Using VASP at the PBEsol level, I search for the strain along [100] under uniaxial stress that brings the band gap of Al4CdO7 (C2/c) to 3.18 eV, with a tolerance of 0.01 eV. The settings available to me were -1.2, 0, +1.2 and +2.4 %, and I have no results in between.

A first calculation at 0 % results in 3.20 eV. This is too high, and a single run does not show which direction to take, so I run a second calculation at +1.2 %. It gives 3.23 eV. From a linear estimate based on the last two runs, I expect the target near -0.8 %. I run the closest available setting, -1.2 %, and obtain 3.18 eV. This is close enough to 3.18 eV to meet the tolerance, and I stopped there.